## Searching crystals of space group I-42d that contain phosphorus for a target mean nearest-neighbour distance

Question: which of 13 crystals of space group I-42d that contain phosphorus has a mean nearest-neighbour distance of 2.4648 Å, within 0.0300 Å? The mean nearest-neighbour distance is calculated one candidate at a time with r2SCAN in the unnamed code. Known mean atomic mass of each candidate:

| candidate | mean atomic mass (u) |
|---|---|
| RbPH2O4 | 23 |
| CdGeP2 | 62 |
| In2AsP | 84 |
| AgPN2 | 42 |
| MgGeP2 | 40 |
| CdSnP2 | 73 |
| CaSiP2 | 33 |
| CdPbP2 | 95 |
| MgSiP2 | 29 |
| GaAlP2 | 40 |
| GePbP2 | 85 |
| SiPbP2 | 74 |
| GeSnP2 | 63 |

Among crystals of space group I-42d that contain phosphorus, a higher mean atomic mass has mostly gone with a larger mean nearest-neighbour distance in earlier results. The search uses this to pick candidates.

First candidate: GaAlP2, mean nearest-neighbour distance 2.3664 Å.

To bring the value up, AgPN2 is chosen for its higher mean atomic mass (42 u). Result: 1.8309 Å.

The rule of thumb fails for AgPN2: its result moved away from the target. So mean atomic mass is not the only factor. The search goes on. To bring the value up, GePbP2 is chosen for its higher mean atomic mass (85 u). Result: 2.4819 Å.

Result for GePbP2: 2.4819 Å, which meets the target.